The aim is to identify which of 10 crystals of space group Fmmm has a mean nearest-neighbour distance of 2.44 Å, within 0.02 Å. The mean nearest-neighbour distance is calculated for one candidate at a time with PET-OMat-S in UPET 0.3.1.

The mean atomic mass of each candidate is already known and is listed below.

```
candidate  mean atomic mass (u)
InTlAsBr                 118.51
Co7Rh                     64.43
InTlAsI                  130.26
TaW4                     183.26
W2Mo                     154.54
Rb2Bi3                   159.58
InTlAsCl                 107.39
MnCoB                     41.56
CoW2                     142.20
Ti4Si3Ge                  43.54
```

The choice of candidates is guided by earlier results for crystals of space group Fmmm, in which a higher mean atomic mass mostly goes with a larger mean nearest-neighbour distance.

Starting with InTlAsBr, a value of 2.91 Å was obtained. To bring the value down, the search moved to a lower mean atomic mass: Ti4Si3Ge, with 43.54 u, gave 2.63 Å. As the last result is too high, MnCoB, with a lower mean atomic mass (41.56 u), was calculated next and gave 2.13 Å. The search was ended without a match. On the basis of the results so far and the rule that guided the search, the wanted crystal is expected to have a mean atomic mass between 41.56 u and 43.54 u, but none of the untried candidates falls in that range. The closest result was obtained for Ti4Si3Ge, at 2.63 Å.